At which number of layers does the electron affinity of WTe2 (P6_3/mmc) come to 3.78 eV, within 0.01 eV? This is determined here by calculations with rev-vdW-DF2, carried out in VASP 6.6.1. Only the settings 1, 2, 3 and 4 layers were available for the runs.

The first run, at 4 layers, gives 3.96 eV. The opening run sat at one end of the available settings, and the value it produced was too high. The remaining candidates all lie on one side, so 2 layers comes next. Its result is 3.85 eV.

Moving on in the same direction, the next run at 1 layer yields 3.79 eV, as the previous step was not large enough. This is within the tolerance of the target, so the search ends here.